To find a band gap of 2.333 eV, within 0.090 eV, among 11 crystals that contain tin, we calculate the band gap of single candidates in turn, with AM05 in SIESTA.

Earlier calculations give the following values of mean nearest-neighbour distance for the candidates.

```
candidate	structure	mean nearest-neighbour distance (Å)
Ge2SnO6	C222	1.785
HfSn3F10	Pmmm	2.303
GeSnO4	P-42_1m	1.946
ZnSnO3	R-3	2.046
LaNbSn2O6	C2/m	2.093
Au5Sn	R32	2.896
Mg2SnO4	spinel	2.027
Mg2GeSnO6	R3	1.977
CuAu3Sn4	P-3m1	2.718
CaIn2Sn	P4/mmm	3.252
RbTlSnF6	P3m1	2.231
```

To choose the next candidate, we use a trend seen in earlier results for crystals that contain tin: where the mean nearest-neighbour distance is larger, the band gap is mostly smaller. We begin with Mg2GeSnO6, for which the calculation gives 2.209 eV. The value lies below the target. Moving to a smaller mean nearest-neighbour distance, we calculate GeSnO4, whose mean nearest-neighbour distance is 1.946 Å, and get 0.344 eV. For GeSnO4, the result went the wrong way despite the rule of thumb. Clearly the mean nearest-neighbour distance does not decide everything, and the search goes on. We fall short of the target, so the next candidate is Ge2SnO6, with a smaller mean nearest-neighbour distance of 1.785 Å. Its result is 2.306 eV. This value is within the tolerance, so this crystal is the one we wanted.